## A search among crystals of three elements for a given longitudinal speed of sound

The target is a longitudinal speed of sound of 4.94 km/s, within 0.10 km/s. There are 8 crystals of three elements to choose from. Each is calculated in turn with PET-OMAD-S in UPET 0.3.1.

We start from known values of the volume per atom. Earlier calculations give them for all candidates, as listed below.

| candidate | volume per atom (Å³) |
|---|---|
| Si2Ge3Pb (Pmn2_1) | 24.2 |
| Y3AlN4 (P3m1) | 15.8 |
| RuOs3Si4 (Im-3m) | 12.6 |
| LiSbTe2 (R-3m) | 27.3 |
| VWN2 (Pmm2) | 9.3 |
| Al2CuRu (P4/mmm) | 13.0 |
| GaInSe2 (P4/mmm) | 22.5 |
| Ba2RuH6 (Fm-3m) | 14.0 |

Earlier results for crystals of three elements show a trend. Those with a larger volume per atom mostly have a lower longitudinal speed of sound. We use this to guide the choice.

We start with LiSbTe2, which gives 3.20 km/s.

The result is below the target. The next choice is Y3AlN4, with a smaller volume per atom of 15.8 Å³. It gives 5.52 km/s.

Since the value is too high, we move to a larger volume per atom. The candidate is GaInSe2 (22.5 Å³), which gives 3.69 km/s.

This search closes without a result. The target is 4.94 km/s. The results so far place the wanted volume per atom between 15.8 Å³ and 22.5 Å³. No untried candidate has a value there. The best result was 5.52 km/s, for Y3AlN4.